I wanted to find the biaxial strain in the (001) plane at which the mean nearest-neighbour distance of TaV2 (cubic Laves) reaches 2.6174 Å, within 0.0010 Å, using PBEsol calculations in the unnamed plane-wave code. My runs are restricted to a fixed set of settings, namely 0, +1, +2 and +3 %.

I began with a run at 0 %, which gave 2.6363 Å. I started at the end of the available range and got a value that was too high. That leaves only the settings on one side, and I continued with +1 %, which gave 2.6256 Å. A straight line through the last two runs reaches the target at about +1.8 %. The nearest available setting is +2 %, which gave 2.6168 Å. The result lies within the tolerance of the target, so no further runs are needed.

All of the runs above are summarized in the following table, in chronological order.

| strain (%) | mean nearest-neighbour distance (Å) |
|---|---|
| 0 | 2.6363 |
| 1 | 2.6256 |
| 2 | 2.6168 |